At which biaxial strain in the (001) plane does the minimum direct gap of SrTiO3 (cubic perovskite) reach 3.50 eV, within 0.01 eV? We answer this with HSE06 calculations in VASP. Before these calculations, the structures had been relaxed with PBE, which is not the method used for the values here. Our choice is restricted to -1, 0, +1 and +2 %, because these are the only settings at which a run can be done.

We begin with 0 %, which gives 3.55 eV.

We are above the target and need a second point to find the direction. At +1 % the result is 3.50 eV. With this, we are within the tolerance of the target, and no further runs are needed.